GaAlN2 (R3m): finding the biaxial strain in the (0001) plane that gives the wanted mean nearest-neighbour distance

Using PBE in VASP, I searched for the biaxial strain in the (0001) plane at which GaAlN2 (R3m) has a mean nearest-neighbour distance of 1.9363 Å, to within 0.0010 Å. The available runs cover 0, +1, +2 and +3 % and nothing in between.

My first calculation is at 0 %. It gives 1.9180 Å.

At this point the value was too low, and it is known that stretching a crystal usually moves its atoms apart. Following that, I tried +1 %, which gave 1.9255 Å.

A straight line through the last two runs reaches the target at about +2.4 %. The nearest setting available is +2 %, which gives 1.9330 Å.

Since the last step fell short, I continue to +3 % and get 1.9384 Å.

Neither +2 % nor +3 % gives a result within the tolerance, although these neighbouring settings bracket the target of 1.9363 Å. +3 % is the closer of the two, with 1.9384 Å. If the value changes linearly between them, the target lies at about +2.6 %.

Below is the full set of runs mentioned above, from first to last.

| strain (%) | mean nearest-neighbour distance (Å) |
|---|---|
| 0 | 1.9180 |
| 1 | 1.9255 |
| 2 | 1.9330 |
| 3 | 1.9384 |